**Biaxial strain in the (110) plane as a control on the mean nearest-neighbour distance of Sc3V3Tl2C2 (P-4m2)**

I sought the biaxial strain in the (110) plane at which the mean nearest-neighbour distance of Sc3V3Tl2C2 (P-4m2) comes to 2.2944 Å with a tolerance of 0.0010 Å, running PBE calculations in VASP 6.6.1 at several settings. Calculations are available only at the following settings: -1, -0.5, 0, +0.5 and +1 %.

The run at 0 %, with which I began, gives 2.3083 Å. It is known that stretching a crystal usually moves its atoms apart. With the current value too high, this points me towards -0.5 %, where the result is 2.3013 Å. A linear estimate from the last two results places the target near -0.99 %. I therefore ran at -1 %, the closest setting available, which gives 2.2942 Å. The search ends at -1 % with 2.2942 Å, within tolerance of the target, after three runs.